In this example we had 10 crystals of four elements and wanted to find one with a band gap of 2.2 eV, within 0.2 eV. We calculated the band gap with mBJ in VASP, one candidate at a time. All structures had been relaxed with PBEsol before we ran the calculations described here.

To guide the search, we used the mean atomic mass, which was already known for all candidates. The table below gives it.

```
candidate,mean atomic mass (u)
CsLaSn2O6 (I-42m),61
KLaSn2O6 (I-42m),51
Ga4SbAs2P (P-42m),73
MgZnSi2O6 (C2/c),24
ScGaSi2O7 (C2),26
MgZnCdS3 (P3m1),50
GaIn3Sb3As (Cm),107
Ti2TlSbO6 (Amm2),52
Mg3Zn2CdO6 (P3m1),34
V2AgHO6 (R3),31
```

Among crystals of four elements, a higher mean atomic mass had mostly gone together with a smaller band gap in earlier results. This pattern helped us decide which candidate to try.

The first candidate was GaIn3Sb3As, and its band gap came out as 0.4 eV. Since the value was too low, the next candidate needed a lower mean atomic mass. We took Ga4SbAs2P (73 u), which gave 1.0 eV. This was too low, so next we chose a crystal with a lower mean atomic mass: CsLaSn2O6, whose mean atomic mass is 61 u. It gave 2.2 eV. The value lay within the tolerance, so this crystal was the one, and the search was complete after three runs.